The question was at which shear strain ε_xy the energy above the undeformed crystal of CaO (rock salt) would come to 2.9 meV/atom, with a tolerance of 0.3 meV/atom. Calculations with PBEsol in the unnamed code were used to answer it. Runs were limited to +0.29, +0.57, +0.86, +1.14, +1.43, +1.71 and +2 %, and the answer was sought among these settings only.

At +0.57 %, the first calculation gave 0.4 meV/atom.

The value at that point was too low. Since the energy rises as the crystal is deformed further, the next run used +0.86 %, which gave 1.0 meV/atom.

Going further in the same direction, we ran the calculation at +1.14 % and obtained 1.7 meV/atom.

The last step went the right way but not far enough, so the next run was made further on, at +1.71 %. It gave 3.8 meV/atom.

Since the target fell between the values at +1.14 % and +1.71 %, we chose +1.43 %, which lies between them, and obtained 2.7 meV/atom.

This met the requirement, and no further runs were made.